I looked for a crystal among 10 crystals that contain selenium with a density of states near the Fermi level of 0.382 states/eV per atom within 0.020 states/eV per atom, calculating one candidate at a time with AM05 in SIESTA. These values rest on structures relaxed with PBEsol.

For every candidate, the mean atomic mass is known in advance:

```
candidate   structure  mean atomic mass (u)
Ba2CuMoSe6       I4/m                  90.8
CoSe        NiAs type                  69.0
PtTeSe         P2_1/m                 133.9
Ba2CuTeSe6       I4/m                  94.0
Ba2HfTiSe6      P-3m1                  97.5
Cd3TeSe2        P-3m1                 103.8
ZrSnSe4         P-4m2                  87.6
CuPtSeO           R3m                  88.4
Ni2TeSe         P-6m2                  81.0
NiSe        NiAs type                  68.8
```

Earlier results for crystals that contain selenium show that those with a higher mean atomic mass mostly have a lower density of states near the Fermi level. I used this to choose the candidates. First candidate: Ba2CuTeSe6, giving 0.237 states/eV per atom. Below the target. Ni2TeSe has a lower mean atomic mass, 81.0 u, and gives 0.646 states/eV per atom. The linear estimate from the last two results is a mean atomic mass of about 89.4 u. The closest remaining candidate is CuPtSeO, at 88.4 u, giving 0.620 states/eV per atom. Since the value is too high, the next choice is Ba2CuMoSe6, whose mean atomic mass is higher at 90.8 u. The result is 0.456 states/eV per atom. The search is done and did not find the crystal. Judging from the rule and the four runs made, it should have a mean atomic mass between 90.8 u and 94.0 u, and none of the candidates not yet tried lies between those values. Of what was computed, Ba2CuMoSe6 came closest at 0.456 states/eV per atom.